Here the question is which of 14 crystals of space group Cm that contain phosphorus gives a formation energy of -0.7330 eV/atom. A deviation of 0.0200 eV/atom is allowed. The formation energy is calculated candidate by candidate, using PBE in VASP.

For each candidate, the volume per atom has already been calculated. The values are collected below.

| candidate | volume per atom (Å³) |
|---|---|
| In8SbP7 | 27.58 |
| Al3Ga2Sb2As2P | 25.48 |
| AlIn3As2P2 | 26.31 |
| Al5GaP5N | 18.86 |
| AlGa2SbP2 | 23.56 |
| Ta2AsP | 16.75 |
| In3AsPN | 23.38 |
| Ga8As7P | 23.35 |
| Al6As5P | 23.06 |
| Al5Ga3As7P | 23.25 |
| AlIn3Sb2P2 | 29.56 |
| Ga3InBiSb2P | 29.82 |
| Al8AsP7 | 21.17 |
| Ag10P2S8I3Cl | 24.18 |

The choice is guided by earlier results. In crystals of space group Cm that contain phosphorus, the volume per atom and the formation energy mostly rise together. A larger volume per atom points to a higher formation energy.

1. The first candidate is Ga8As7P. Its formation energy comes out at -0.3545 eV/atom.
2. That is too high. So the next crystal should have a smaller volume per atom. The choice is Ta2AsP, with a volume per atom of 16.75 Å³. It gives -0.7367 eV/atom.

This is the crystal we were looking for.